Reaching a wanted density in Si3Ge2Sn2C3 (R3m) by adjusting the biaxial strain in the (0001) plane

Using PBE in the unnamed plane-wave code, we search for the biaxial strain in the (0001) plane at which the density of Si3Ge2Sn2C3 (R3m) equals 4.733 g/cm³ to within 0.010 g/cm³. Here the choice is limited: a run can be performed at 0, +0.8, +1.6 and +2.4 %, and at no other setting.

Starting at 0 %, we obtain 4.865 g/cm³.
To correct a value that is too high, we use the fact that stretching a crystal usually lowers its density. It points to +1.6 % as the next setting, for which we find 4.736 g/cm³.
Since this is within the tolerance of the target, the search ends at this point.